Selecting from films with (100) faces by electron affinity

Among 9 films with (100) faces, which one has an electron affinity of 1.86 eV (within 0.10 eV)? We compute candidates singly with PBE in GPAW. The structures come from a prior relaxation with PBEsol.

The table below lists the band gap for each candidate, taken from earlier calculations.

```
candidate      crystal structure    film  band gap (eV)
AlGaO3(100)                 C2/m  11.8 Å            3.3
CdSO4(100)                Pmn2_1  13.0 Å            2.9
CsScF4(100)                I-4m2   4.1 Å            6.1
Zn2CdTe3(100)              I-4m2  11.0 Å            1.5
GaCu2BS4(100)                I-4  12.7 Å            1.2
HfO2(100)               P4_2/nmc  14.2 Å            3.8
Zr4HfO10(100)               I4/m   8.0 Å            0.7
Si2CN4(100)                 Aea2   8.3 Å            3.6
GeO2(100)               P4_12_12   7.4 Å            2.7
```

We let earlier results guide the choice: for films with (100) faces, the electron affinity is mostly smaller where the band gap is larger.

CdSO4(100) comes first. Its electron affinity is 4.54 eV. The result exceeds the target. Next comes CsScF4(100), whose band gap is larger at 6.1 eV, and it yields 1.70 eV. Since the value is too low, we choose HfO2(100), with a smaller band gap of 3.8 eV, and obtain 1.85 eV. The result satisfies the target 1.86 eV, so the search ends here. It takes three runs.